Using the unnamed code at the PBEsol+U level, we search for the biaxial strain in the (100) plane at which the volume per atom of HfTiPb2O6 (P4mm) equals 13.266 Å³ within 0.030 Å³. The available runs are restricted to settings of -1.5, -0.75, 0, +0.75 and +1.5 %.

The first run, at 0 %, gives 13.393 Å³.
The value obtained so far is too high. Since stretching a crystal usually gives it more volume, the next run used -1.5 %, which gave 13.130 Å³.
A linear estimate from the last two runs gives about -0.72 %. The nearest setting that can be used is -0.75 %, yielding 13.261 Å³.
This value lies within the tolerance, and the search therefore ends after three runs.